### Finding the biaxial strain in the (001) plane that gives Cd2SeSO8 (Amm2) a chosen strain normal to the plane

Using PBE in GPAW, we will search for the biaxial strain in the (001) plane at which the strain normal to the plane of Cd2SeSO8 (Amm2) comes to −0.8 %, allowing a deviation of 0.2 %. Before you choose, check which settings are available. The calculations exist only for -1.6, -0.8, +0.8 and +1.6 %.

As a first run, we take −1.6 %. This gives 1.7 %. So far the value is too high. Since a crystal that is stretched in a plane usually gets thinner across it, the next setting should lie on the side this points to, so we try −0.8 %. It gives 0.8 %. Using a straight line through the two latest results, the estimate is about +0.62 %. The closest setting we can use is +0.8 %, and it yields −0.7 %. We are now within the tolerance, which ends the search after three runs.